The question here is at which share of Zn replaced by Ga the density of ZnN (zinc blende) reaches 5.86 g/cm³, within 0.02 g/cm³. We'll answer it with PBEsol calculations in SIESTA. Keep in mind that the choices are 0, 25, 50, 75 and 100 %. We can't do a run at any other setting.

Our first run is at 100 %, and it comes out at 6.03 g/cm³. Too high on the first try, and that was at the end of the range, so there is nothing further in that direction. We go to 75 %, which comes out at 5.93 g/cm³. From a straight line through the last two runs, the target should be around 58 %. We run at 50 %, the nearest available setting, and get 5.85 g/cm³. That lands inside the tolerance around the target of 5.86 g/cm³, so we stop.